The task is to find the biaxial strain in the (110) plane that gives Ba2YNbO6 (Fm-3m) a density of 5.915 g/cm³, to within 0.010 g/cm³. The runs use PBE in VASP 6.6.1. Calculations are available only at the following settings: -1.5, -0.75, 0, +0.75 and +1.5 %.

A first calculation at 0 % yields 5.967 g/cm³.

So far the result is too high. It is known that stretching a crystal usually lowers its density. The search therefore continues with +1.5 % and obtains 5.857 g/cm³.

A straight line through the last two runs reaches the target at about +0.71 %. The nearest available setting is +0.75 %, which gives 5.912 g/cm³.

This lies within the tolerance of the target, so the search ends after three runs.

The runs described above are gathered here, with the earliest first.

| strain (%) | density (g/cm³) |
|---|---|
| 0 | 5.967 |
| 1.5 | 5.857 |
| 0.75 | 5.912 |